Which of 15 crystals that contain mercury has a density of 9.50 g/cm³, within 0.20 g/cm³? Candidates are run in turn with PET-OMAD-S in UPET.

Values of mean atomic mass, available for all candidates, are given in the following table.

| candidate | mean atomic mass (u) |
|---|---|
| KHgS (C2/m) | 91 |
| Cd3Hg2Se5 (I-4m2) | 113 |
| Hg5Se4S (R3m) | 135 |
| Hg6Te2SeS3 (P3m1) | 136 |
| HgPb2H6 (I4/mmm) | 69 |
| Zn3CdHgS5 (R3m) | 67 |
| MgHg2Te2Se (I-4m2) | 127 |
| Zn3HgS4 (Pm) | 66 |
| HgPd5 (P3m1) | 122 |
| Cd2Hg6SeS7 (Cm) | 108 |
| Sr2HgH6 (I4/mmm) | 42 |
| Hg3As2 (Pn-3m) | 150 |
| Hg4TeSe2S (Cm) | 140 |
| NaHg (Cmcm) | 112 |
| ZnCdHgTe3 (P3m1) | 127 |

Among crystals that contain mercury, a higher mean atomic mass has mostly gone with a higher density in earlier results, and the search uses this to choose the next candidate.

The first candidate is Zn3HgS4. Its density comes out as 5.29 g/cm³. The value falls short of the target. Next is Hg5Se4S, which has a higher mean atomic mass (135 u). Result: 7.98 g/cm³. Below target. The next candidate, Hg3As2, has a higher mean atomic mass of 150 u and returns 9.43 g/cm³. That matches the target of 9.50 g/cm³, so this crystal is the one sought. The search is complete after three runs.